**Required biaxial strain in the (001) plane for a given density of states near the Fermi level of Ti4VCrC4 (C2/m)**

The question is at which biaxial strain in the (001) plane the density of states near the Fermi level of Ti4VCrC4 (C2/m) reaches 0.527 states/eV per atom, within 0.005 states/eV per atom. I answer it with LDA calculations in the unnamed plane-wave code. My runs are limited to -3.6, -2.4, -1.2 and 0 %.

A first calculation at -3.6 % yields 0.462 states/eV per atom. I began at one end of the available settings. The value was too low, so the only settings left to try were on one side, and I continued with -2.4 %. It gave 0.493 states/eV per atom. From the last two runs, a linear estimate points to about -1.1 %, so I chose -1.2 % as the nearest available setting. It gives 0.530 states/eV per atom. This value is acceptable, and I stopped the search.

I list the runs here in the sequence in which I carried them out.

| strain (%) | DOS within 0.2 eV of the Fermi level (states/eV per atom) |
|---|---|
| -3.6 | 0.462 |
| -2.4 | 0.493 |
| -1.2 | 0.530 |